**Adjusting the minimum direct gap of BaCaF4 (R-3m) by varying the biaxial strain in the (11-20) plane**

In this example we ask at which biaxial strain in the (11-20) plane the minimum direct gap of BaCaF4 (R-3m) reaches 8.875 eV, within 0.006 eV. We answer the question with calculations using HSE06@PBE in GPAW 26.7.0. It should be mentioned that the crystal structures were taken from an earlier relaxation with PBEsol. In the present case, a calculation can be run at -0.75, 0, +0.75 and +1.5 % only.

We begin at 0 % and obtain 8.854 eV.

Because the value is too low and one run gives no sense of direction, we make a second run, at +0.75 %. This gives 8.811 eV.

That step moved away from the target. The next run is therefore on the other side, at −0.75 %, and gives 8.872 eV.

With this result the target is met within the tolerance. In total the search required three runs.